This memo reports a search for the biaxial strain in its plane at which NbSeS (single layer) has a mean nearest-neighbour distance of 2.521 Å, to within 0.001 Å. All runs use PBE in Quantum ESPRESSO 7.5. Only the following settings can be checked: -1, -0.5, 0, +0.5 and +1 %.

Run 1 was made at 0 % and gave 2.525 Å. So far the value is too high, and stretching a crystal usually moves its atoms apart. On that basis -1 % is next. Outcome: 2.517 Å. A straight line through the last two runs reaches the target at about -0.50 %. The nearest available setting is -0.5 %, which gives 2.521 Å. This lies within tolerance of the target of 2.521 Å, and the search ends after three runs.